For AlIn5As2P4 (Cm), we need the biaxial strain in the (001) plane at which its mean nearest-neighbour distance comes to 2.5269 Å within 0.0010 Å. We find it with PBEsol runs in VASP 6.6.1. We can run at 0, +1, +2 and +3 % only.

The first run, at +2 %, gives 2.5195 Å.
So far the result is too low. Given that stretching a crystal usually moves its atoms apart, +3 % is the natural next step, and it gives 2.5273 Å.
Since this falls within the tolerance, no further run is needed.